At which biaxial strain in the (110) plane does the density of CdSe (zinc blende) reach 5.580 g/cm³, within 0.008 g/cm³? Calculations with r2SCAN-L in VASP answer this. Keep in mind that the crystal can be computed at -3, -2, -1 and 0 % only.

At 0 %, the first calculation gives 5.425 g/cm³.

The value so far is too low. Since stretching a crystal usually lowers its density, the next setting to try is -2 %, which gives 5.530 g/cm³.

From a straight line through the two latest points, the target should be near -3.0 %. At -3 %, the nearest possible setting, we get 5.584 g/cm³.

That result is close enough to 5.580 g/cm³, and the search stops after three runs.